Task: find the share of S replaced by Se at which CdZnS2 (P-4m2) has a lattice parameter a of 4.113 Å (tolerance 0.007 Å). Calculations are run with Stillinger-Weber in LAMMPS. Calculations can be carried out at 0, 25, 50, 75 and 100 % and at no other settings.

The first run is made at 100 %. Result: 4.148 Å.

The first run was made at an end of the available range and gave a value that was too high, so only settings on one side remain. 50 % was run next and gave 4.075 Å.

A straight line through the last two runs reaches the target at about 76 %. The nearest available setting, 75 %, gives 4.111 Å.

The result lies within the tolerance of the target, so the search was ended after three runs.

All runs described above are listed below in the order in which they were carried out.

| share replaced (%) | a (Å) |
|---|---|
| 100 | 4.148 |
| 50 | 4.075 |
| 75 | 4.111 |